Sought: the strain along [010] under uniaxial stress that gives TiNbN2 (C2/m) a transverse strain of -0.21 %, within 0.04 %. All runs were made with AM05 in SIESTA. No settings other than -1.5, -0.75, +0.75 and +1.5 % were considered in the calculations.

At -1.5 %, the first run yields 0.46 %.

The next run used +0.75 %, which gave -0.21 %. This setting was chosen on the side indicated by physics, since a crystal that is stretched in one direction usually shrinks across it and the preceding value was too high. The target -0.21 % is thereby reached within the tolerance, and no further runs were made.